Among 10 crystals that contain phosphorus, I want one whose shear modulus is 28.31 GPa, within 1.00 GPa. I run MACE-MPA-0+D3(BJ) in MACE, one candidate after another. Earlier calculations give the formation energy of each candidate:

| candidate | structure | formation energy (eV/atom) |
|---|---|---|
| ZrTiP2Cl2 | Pm | -1.07 |
| TaPO4 | Cmmm | -2.09 |
| ZnSnSbP | I2_12_12_1 | -0.03 |
| AlIn5P2N4 | Cm | -0.17 |
| In4SbAs2P | P3m1 | -0.13 |
| Al2GaSbAsP | P1 | -0.32 |
| Al3GaIn4As2P6 | Pm | -0.30 |
| Hg2GeSnAs3P | P1 | 0.06 |
| In6SbAs4P | Cm | -0.16 |
| Ga6AsP5 | Cm | -0.40 |

For crystals that contain phosphorus, I know from earlier results that the shear modulus is mostly lower when the formation energy is higher. I pick candidates accordingly. The first calculation, for TaPO4, gives 85.04 GPa. That is above the target. Next is Al2GaSbAsP, with a higher formation energy of -0.32 eV/atom. Result: 34.86 GPa. The last two results, joined by a straight line, point to a formation energy of about -0.09 eV/atom. I pick In4SbAs2P, at -0.13 eV/atom, and get 20.14 GPa. A linear estimate gives a formation energy of about -0.24 eV/atom. Among the remaining candidates, Al3GaIn4As2P6 is closest with -0.30 eV/atom. It gives 28.98 GPa. So this is the one, and I stop here.